A target density among crystals with the cubic perovskite structure that contain oxygen

Among 11 crystals with the cubic perovskite structure that contain oxygen, the aim is one with a density of 10.30 g/cm³, give or take 0.20 g/cm³. The density is calculated with r2SCAN+rVV10 in VASP 6.6.1 for one candidate after another.

The table below lists the mean atomic mass of each candidate, known beforehand.

| candidate | mean atomic mass (u) |
|---|---|
| LaAgO3 | 58.96 |
| HfPbO3 | 86.74 |
| LaCuO3 | 50.09 |
| RbWO3 | 63.46 |
| ScAlO3 | 23.99 |
| LaAuO3 | 76.78 |
| SrMnO3 | 38.11 |
| VAlO3 | 25.18 |
| BaGeO3 | 51.59 |
| MoPbO3 | 70.23 |
| BaPbO3 | 78.51 |

Earlier results for crystals with the cubic perovskite structure that contain oxygen show that those with a higher mean atomic mass mostly have a higher density as well, which helps guide the choice.

First up is BaGeO3, with a result of 7.18 g/cm³.

Below the target, then. Next in line is HfPbO3, chosen for its higher mean atomic mass of 86.74 u, and it gives 10.38 g/cm³.

This crystal fits, and the search ends here.